# Choice of a crystal among crystals that contain aluminium by maximum zone-centre phonon frequency without LO shift

The task is to find, among 10 crystals that contain aluminium, one with a maximum zone-centre phonon frequency without LO shift of 589 cm⁻¹ within 10 cm⁻¹. Candidates are calculated one by one with PBEsol in VASP. The mean nearest-neighbour distance of each candidate is known from earlier calculations and is listed below.

```
candidate            mean nearest-neighbour distance (Å)
Lu3AlC (Pm-3m)                                     2.538
LiAlF4 (Cmmm)                                      1.828
RbAlC2O6 (R-3)                                     1.507
BaAl2 (cubic Laves)                                3.138
Al3InP4 (I-42m)                                    2.387
AlCo3C (Pm-3m)                                     1.992
TiAl3 (Cmmm)                                       2.731
Cr3AlN (Pm-3m)                                     2.048
CaAl2C2 (P-3m1)                                    2.176
AlTc2 (I4/mmm)                                     2.599
```

The search is guided by a trend seen in earlier results for crystals that contain aluminium: where the mean nearest-neighbour distance is larger, the maximum zone-centre phonon frequency without LO shift is mostly lower.

The first candidate is BaAl2, with a maximum zone-centre phonon frequency without LO shift of 270 cm⁻¹. To raise the result, a crystal with a smaller mean nearest-neighbour distance is taken: TiAl3 (2.731 Å). Its result is 364 cm⁻¹. A linear estimate from the last two results points to a mean nearest-neighbour distance of about 1.757 Å. The closest remaining candidate is LiAlF4, at 1.828 Å, which gives 687 cm⁻¹. By a linear estimate, the target lies at a mean nearest-neighbour distance of about 2.102 Å. The next candidate is Cr3AlN, nearest at 2.048 Å, with a result of 681 cm⁻¹. The value is too high. With a larger mean nearest-neighbour distance of 2.176 Å, CaAl2C2 is next and gives 594 cm⁻¹. This crystal meets the target of 589 cm⁻¹ within the tolerance and is the one that was looked for.